## Setting the density of TiC (rock salt) through adjustment of the pressure

Using VASP 6.6.1 with AM05, a series of runs is made to locate the pressure at which the density of TiC (rock salt) matches 5.14 g/cm³ to within 0.01 g/cm³. Calculations can be run only at the following settings: 0, 2.5, 5 and 7.5 GPa.

At 0 GPa, the starting point, the result is 5.04 g/cm³.

It is known that pressure raises the density. With the present value too low, the search therefore moves to 2.5 GPa, which returns 5.09 g/cm³.

The last two points, joined by a straight line, meet the target at around 5.0 GPa. Taking the nearest available setting, 5 GPa, the result is 5.13 g/cm³.

The target is reached to within tolerance, and the search ends.